This example shows how to search for the thickness of a film with (11-20) faces that brings the electron affinity of AlInAs2 (P3m1) to 4.76 eV, within 0.04 eV. Each run is an HLE16 calculation in VASP 6.6.1. Note for beginners: the structures were not relaxed with the same method. That step was done beforehand with HSE06. Only the following settings are available for the runs: 4.1, 8.3, 12.4 and 16.6 Å.

We begin at 16.6 Å, which gives 4.83 eV.
Our first run sat at one end of the range of settings, and the value it gave was too high. The only way forward is towards the other end, so we try 8.3 Å next and obtain 4.58 eV.
Because the target sits between the results at 8.3 Å and 16.6 Å, we run at 12.4 Å next. The result is 4.74 eV.
That is close enough to the target of 4.76 eV, and we can stop.

The table below lists every run described above, in the order in which they were carried out.

| thickness (Å) | electron affinity (eV) |
|---|---|
| 16.6 | 4.83 |
| 8.3 | 4.58 |
| 12.4 | 4.74 |